Searching crystals that contain germanium for a target maximum zone-centre phonon frequency without LO shift

The question is which of 13 crystals that contain germanium reaches a maximum zone-centre phonon frequency without LO shift of 780 cm⁻¹, within 20 cm⁻¹. I compute the candidates one by one with PET-MAD-S 1.6 in UPET 0.3.1.

The bulk modulus of each candidate is known from earlier calculations and is listed below.

| candidate | structure | bulk modulus (GPa) |
|---|---|---|
| W2Ge3C5 | I-4m2 | 193 |
| GePb3 | P-4m2 | 37 |
| Si3Ge4Sn3 | R3m | 60 |
| Zr2Nb2Si3Ge | Pm | 152 |
| LiHfGe | I4/mmm | 82 |
| Si7Ge | P-43m | 85 |
| Si2Ge2PbC | P3m1 | 79 |
| Si4GeSnN8 | Pm | 210 |
| Si2Ge3Pb5 | Cm | 46 |
| Ge4Te3SeS4 | R3m | 34 |
| ZrTi3Si3Ge | Pm | 132 |
| GeSnPb2C2 | P3m1 | 66 |
| Si3Ge2Sn | P3m1 | 69 |

In earlier results for crystals that contain germanium, the maximum zone-centre phonon frequency without LO shift mostly rises with the bulk modulus, so a higher bulk modulus points to a higher maximum zone-centre phonon frequency without LO shift. I picked candidates on that basis.

For GePb3, the first candidate, I get 182 cm⁻¹.

The result is too low. I move to a higher bulk modulus and try W2Ge3C5 (193 GPa), which gives 761 cm⁻¹.

With this result, the search is complete. This is the crystal I was after.